Matching a wanted surface energy within films with (001) faces

To find which of 9 films with (001) faces reaches a surface energy of 1.9 J/m² within 0.1 J/m², the candidates are calculated in turn with PBE in VASP.

Previous calculations have determined the mean nearest-neighbour distance of each candidate. These values are collected in the table below.

```
candidate    crystal structure    film  mean nearest-neighbour distance (Å)
LaTe(001)            rock salt  19.5 Å                                3.192
TiN(001)             rock salt   4.3 Å                                2.051
AgCl(001)            rock salt   8.4 Å                                2.775
Al4Cu(001)                C2/m   5.9 Å                                2.658
SiO2(001)             P4_32_12   5.3 Å                                1.577
NiSi(001)                P2_13   6.8 Å                                2.325
Mn2As(001)              P4/nmm  19.0 Å                                2.463
HfGeO4(001)             I4_1/a   7.9 Å                                1.849
Cs2Mo(001)                Pnma  18.9 Å                                4.064
```

Among films with (001) faces, a larger mean nearest-neighbour distance has mostly gone with a lower surface energy in earlier results. This trend guides the choice of candidates. For the first candidate, Al4Cu(001), the calculation gives 1.0 J/m². Because the value is too low, the search turns to SiO2(001), which has a smaller mean nearest-neighbour distance (1.577 Å). The calculation gives 1.9 J/m². With this result inside the tolerance, the crystal is identified, and the workflow stops after two runs.